It is asked at which pressure the lattice parameter a of H2C6S2I2O (P-1) reaches 6.543 Å, within 0.020 Å. The question is answered by calculations with rVV10 in the unnamed code. The settings open to calculation are restricted to 0, 1.5, 3 and 4.5 GPa.

The starting point is 0 GPa, for which 6.886 Å is found. The value obtained so far is too high. Since pressure usually shortens the lattice parameters, the next run is made at 1.5 GPa, which gives 6.724 Å. A linear estimate from the last two runs places the target at about 3.2 GPa. The run is therefore made at 3 GPa, the nearest available setting, and yields 6.613 Å. From a straight line through the two most recent results, the target is expected at about 3.9 GPa. At 4.5 GPa, the closest setting available, 6.535 Å is obtained. Since this falls within the tolerance, the search is complete, four runs having been made.